This search asks which of 13 crystals that contain sulfur reaches a band gap of 2.6 eV, with a tolerance of 0.1 eV. The calculations use PBEsol in GPAW and treat the candidates one by one. Before these calculations, the crystal structures had already been relaxed with a different method, r2SCAN. For each candidate the mean atomic mass is known in advance, as the following table shows.

| candidate | mean atomic mass (u) |
|---|---|
| Be4SeS3 (P-43m) | 26.40 |
| PbBiSbS3O3 (P1) | 75.79 |
| NaAg3Ge2S6 (P1) | 57.02 |
| MgS (wurtzite) | 28.18 |
| ZnCd3S4 (Pm) | 66.36 |
| Cu2AgSbS4 (I-42m) | 60.62 |
| TlCuSeS (Pmm2) | 94.74 |
| ZnAu2SiS4 (Pmn2_1) | 76.96 |
| CoS2 (Pa-3) | 41.02 |
| Hf2SeS (Imm2) | 117.00 |
| KNaH2SeS (Pm) | 29.19 |
| SiS2 (C222_1) | 30.74 |
| WS3 (P6/mmm) | 70.00 |

We can let earlier results guide the search. Among crystals that contain sulfur, those with a higher mean atomic mass have mostly shown a smaller band gap.

The first candidate is TlCuSeS, and the calculation gives a band gap of 0.0 eV. The result is too low. Following our rule, we turn to CoS2, which has a lower mean atomic mass of 41.02 u, and obtain 0.0 eV. This is too low, so we next try a crystal with a lower mean atomic mass: Be4SeS3, whose mean atomic mass is 26.40 u. It gives 3.7 eV. From a linear estimate based on the last two results, the target lies at a mean atomic mass of about 30.75 u. Among those left, SiS2 is nearest (30.74 u) and gives 2.6 eV. So this is the crystal we were looking for, with a result close enough to 2.6 eV. The search took four runs.